Which of 13 carbon-doped crystals has a maximum gap near the Fermi level of 4.265 eV, within 0.100 eV? I calculated the maximum gap near the Fermi level for one candidate at a time, using LDA in VASP 6.6.1. For each candidate, the distance to the site's neighbours is known from previous calculations:

| candidate | crystal structure | defect | mean distance to neighbours (Å) |
|---|---|---|---|
| Ga3AlN4 | P3m1 | C-doped, cell of 32 atoms | 1.94 |
| Al4AsP3 | Amm2 | C-doped, −1.2% biaxial strain in the (001) plane, cell of 32 atoms | 1.98 |
| GaAl3N4 | P3m1 | C-doped, cell of 32 atoms | 1.94 |
| Ge2SiN4 | Pm | C-doped, cell of 28 atoms | 1.85 |
| AlB5N6 | Cm | C-doped, cell of 48 atoms | 1.61 |
| Al3As2P | Imm2 | C-doped, cell of 30 atoms | 1.98 |
| Ga2AsP | Pm | C-doped, cell of 24 atoms | 2.02 |
| GaAs | wurtzite | C-doped, cell of 36 atoms | 2.01 |
| MgSiN2 | Pna2_1 | C-doped, cell of 32 atoms | 1.82 |
| AlN | wurtzite | C-doped, cell of 36 atoms | 1.94 |
| Si3N4 | P6_3/m | C-doped, cell of 28 atoms | 1.81 |
| ScGaN2 | R-3m | C-doped, cell of 28 atoms | 2.17 |
| MgGeN2 | Pna2_1 | C-doped, cell of 32 atoms | 2.02 |

Among carbon-doped crystals, a larger distance to the site's neighbours has mostly gone with a smaller maximum gap near the Fermi level in earlier results. That guided the choice here.

C-doped Ge2SiN4 comes first. The calculation gives 2.013 eV. The value is too low, so a smaller distance to the site's neighbours is needed. C-doped AlB5N6, at 1.61 Å, gives 4.274 eV. So this crystal is the one that was wanted, and no further candidates need to be checked.